**SiC (zinc blende): pressure required for a given lattice parameter a**

This report covers a search for the pressure that gives SiC (zinc blende) a lattice parameter a of 4.300 Å within 0.006 Å, based on PBEsol calculations in Quantum ESPRESSO. Runs can only be made at the following settings: 0, 5, 10 and 20 GPa.

The first run, at 0 GPa, gives 4.357 Å. Status: the value is too high. It is known that pressure usually shortens the lattice parameters. Setting 5 GPa lies on the side this indicates, and its result is 4.325 Å. By a linear estimate the target lies at about 8.9 GPa. The nearest setting, 10 GPa, is run next and gives 4.296 Å. The search ends here, since the result is close enough to the target. Total: three runs.